The aim of this numerical experiment is to find the share of Zr replaced by Zn at which the volume per atom of Zr (hcp) reaches 16.57 Å³, within 0.30 Å³, using MACE-MPA-0 calculations in MACE. Within the present set of calculations, the setting can take only the values 0, 25, 50 and 75 %, and values in between are not accessible.

A first calculation at 50 % gives a value of 18.55 Å³. Since the value is too high and a single point cannot indicate which way to proceed, a second run at 25 % follows. It gives 20.56 Å³.

Drawing a straight line through the two most recent results, we estimate that the target is reached near 75 %. We therefore run at 75 %, the closest available setting, and obtain 16.55 Å³. The target of 16.57 Å³ is thus met within the tolerance, which concludes the search.